The aim here is to find the strain along [001] under uniaxial stress that gives KMgScN2 (P-4m2) a band gap of 3.169 eV, within 0.004 eV. I ran the calculations with PBE0+D3(BJ)-ATM in the unnamed code. All structures come from an earlier relaxation with PBEsol, and I used them as they were. The available settings are 0, +0.8, +1.6 and +2.4 %. No runs are possible between or beyond these values.

My first run was at 0 %. It gave 3.197 eV. My first run used a setting at one end of the available range, and its value was already too high. That left only the settings on one side, so I ran +0.8 % next, which gave 3.169 eV. Since this lies within the tolerance, no further runs were needed. The search took two runs in total.